PbZrO3 (cubic perovskite): finding the right pressure for a target lattice parameter a

At which pressure does the lattice parameter a of PbZrO3 (cubic perovskite) come to 4.112 Å, give or take 0.003 Å? We answer this with PBEsol runs in VASP 6.6.1. The available settings are limited to 0, 2, 4, 6 and 8 GPa, and the answer must be sought among these.

First run at 0 GPa: 4.143 Å.

4 GPa is the next setting to try, since the current value is too high and pressure usually shortens the lattice parameters. It comes out at 4.112 Å. That is within the tolerance, so the search stops here after two runs.